**The electronic permittivity across crystals that contain silicon: finding a match**

Which of 11 crystals that contain silicon has an electronic permittivity of 3.4, give or take 0.2? To answer this, we calculate the electronic permittivity of one candidate after another, using PBE in VASP 6.6.1.

The following table shows the band gap for each candidate, as obtained in earlier calculations.

| candidate | band gap (eV) |
|---|---|
| SiO2 (Pbcn) | 5.251 |
| SiC (P-6m2) | 0.614 |
| LaTaSi2O8 (I-4m2) | 2.974 |
| SiGeO4 (Pnc2) | 2.931 |
| Mg4SiSnO8 (F-43m) | 2.982 |
| SiCO4 (Cmmm) | 1.615 |
| TiSiO4 (P321) | 3.544 |
| ZrSiO4 (P-42_1m) | 2.734 |
| ZnSiCl6 (R-3) | 2.214 |
| TiPtSi (half-Heusler) | 0.881 |
| TiSiO4 (P-6m2) | 3.809 |

We can guide the search with a trend seen in earlier results for crystals that contain silicon: where the band gap is larger, the electronic permittivity is mostly lower.

As a first candidate we take TiSiO4 (P-6m2), which gives 2.6.

That falls short of the target, so we move to TiSiO4 (P321), which has a smaller band gap of 3.544 eV. The calculation gives 2.7.

Because the value is below the target, we look for a smaller band gap and take Mg4SiSnO8 (2.982 eV). Its result is 3.4.

With this result the search is over, because this crystal is the one being sought.